Which of these 11 crystals that contain chromium has a maximum atomic spin moment of 2.88 μB, within 0.07 μB? We calculate the maximum atomic spin moment one candidate at a time with PBE in GPAW. Before these calculations, we relaxed all structures with PBEsol.

We already have the density of states near the Fermi level for all candidates from earlier work, as follows.

| candidate | DOS within 0.2 eV of the Fermi level (states/eV per atom) |
|---|---|
| HfCrN2 (P-6m2) | 0.5 |
| Nb2Cr2C3 (I4/mmm) | 0.9 |
| ZrCrCN (P4/mmm) | 0.4 |
| CrFeGe (P6_3/mmc) | 0.8 |
| CrNiTe2 (P-3m1) | 0.6 |
| TaCrTe4 (Cmmm) | 0.6 |
| CrCuTeSe (P3m1) | 0.2 |
| ZrCrCN (R3m) | 0.5 |
| NbCrSiC (R3m) | 0.9 |
| Cr2BiSb3 (Pm) | 0.6 |
| CrAlRu2 (Heusler) | 0.8 |

For crystals that contain chromium, past results suggest that a smaller maximum atomic spin moment usually comes with a higher density of states near the Fermi level. We pick candidates with that in mind.

We began with NbCrSiC, whose maximum atomic spin moment comes out at 0.50 μB.

To bring the value up to the target, we chose a crystal with a lower density of states near the Fermi level, namely CrCuTeSe at 0.2 states/eV per atom. The result is 2.84 μB.

This crystal meets the target of 2.88 μB, which completes the search.